The target is an ionisation energy of 4.905 eV for Si (diamond), with a tolerance of 0.009 eV. We vary the thickness of a hydrogen-capped film with (111) faces and calculate each setting with PBE in ABINIT. We took the structures as relaxed with r2SCAN and did not relax them again. For this question the available settings are 6.3, 9.4, 12.6 and 15.7 Å. Intermediate values cannot be run.

Our starting point is 9.4 Å, which gives 4.814 eV.
Since the result is too low and the direction is not yet known, a second run follows at 15.7 Å, giving 4.729 eV.
That step moved away from the target. The next run is at 6.3 Å, on the other side, and gives 4.910 eV.
This meets the target of 4.905 eV within the tolerance, so no further runs are needed.